I want to find which of the 10 crystals of space group Imm2 reaches a Debye temperature of 391.73 K, within 20.00 K. To answer this I calculate one candidate at a time with MACE-MPA-0 in MACE 0.3.16.

For each candidate, the volume per atom is known from earlier calculations:

```
candidate    volume per atom (Å³)
Zn7SeS6                    20.680
AlGa3InSb5                 30.981
Fe3NiB4                     7.796
FeNiPt                     13.080
In2BAsP2                   22.013
Si2GeSnO8                   9.594
Co3Tc                      11.669
AlGaIn2O6                  16.327
ZrHfTiN3                   11.271
Zr2HfTiNbN5                11.408
```

Earlier results for crystals of space group Imm2 show that those with a larger volume per atom mostly have a lower Debye temperature. This relation guides the choice among the candidates.

1. First run: ZrHfTiN3, giving 566.62 K.
2. Since the result is above the target, I picked a crystal with a larger volume per atom: AlGaIn2O6, at 16.327 Å³. It gives 392.47 K.

That matches the target of 391.73 K, and the search ends after two runs.